In this section, the biaxial strain in the (001) plane was sought at which the maximum atomic spin moment of MnCoNi3Pt3 (P-4m2) reached 2.672 μB to within 0.005 μB. The runs were made with LDA in VASP. No settings other than -2.25, -1.5, -0.75 and 0 % could be used for the runs.

A first run was made at −1.5 %. It gave 2.704 μB. As the result lay above the target and the direction was not yet known, a second run was made at −0.75 %. This gave 2.735 μB. The last two runs, joined by a straight line, pointed to about −2.27 %. The next run was therefore made at −2.25 %, the nearest setting available, and gave 2.674 μB. This lay within the tolerance of the target, and the search ended there after three runs.